A target lattice parameter c of 8.040 Å for CaTi2PbO6 (P4mm), within 0.050 Å, is approached by varying the pressure, with each run computed using PBE in VASP 6.6.1. Only the settings 0, 2.5, 5, 7.5 and 10 GPa were accessible to the calculations.

A value of 9.237 Å results from the initial calculation at 0 GPa. Because pressure usually shortens the lattice parameters and the current value was too high, 5 GPa was chosen for the next run, giving 8.024 Å.

With this value, the target of 8.040 Å is reached within the tolerance after two runs, and the search was stopped. If the runs are interpolated, exactly 8.040 Å is reached at about 4.93 GPa.